Searching among films with (100) faces that contain sulfur for a chosen electron affinity

This section asks which of 14 films with (100) faces that contain sulfur reaches an electron affinity of 3.49 eV, to within 0.07 eV. Candidates are calculated one by one with PBEsol in VASP.

Earlier calculations provide the band gap of the candidates. The following table summarises them.

```
candidate	crystal structure	film	band gap (eV)
KCuS2(100)	Cmcm	10.8 Å	0.365
Mg2ZnSe2S(100)	Cmc2_1	12.3 Å	2.576
Mg4CdS5(100)	I-4m2	4.0 Å	2.918
CdHgS2(100)	Pna2_1	7.2 Å	1.125
Mg3TeSeS(100)	Imm2	8.5 Å	2.145
ZnCd2S3(100)	C2	12.0 Å	1.702
CdSO4(100)	Pmn2_1	13.0 Å	2.953
MgZn3S4(100)	Pmn2_1	3.8 Å	3.191
Li3PS4(100)	I-42m	5.5 Å	2.683
RbAuS(100)	–	10 Å, Au at the surface	1.833
Zn2CdSeS2(100)	Imm2	5.9 Å	1.888
Hg3SeS2(100)	I-4m2	8.4 Å	0.623
Zn5Se2S3(100)	C2	8.6 Å	1.502
ZnCd4Se2S3(100)	Imm2	8.2 Å	1.660
```

Earlier results for films with (100) faces that contain sulfur show that those with a larger band gap mostly have a smaller electron affinity. This guides the choice of candidates.

The first calculation is for ZnCd4Se2S3(100). It yields an electron affinity of 4.25 eV. The result is above the target. The next candidate, Mg2ZnSe2S(100), has a larger band gap of 2.576 eV and gives 3.53 eV. The target was 3.49 eV, and this result lies within the tolerance. This crystal is therefore the one that was sought.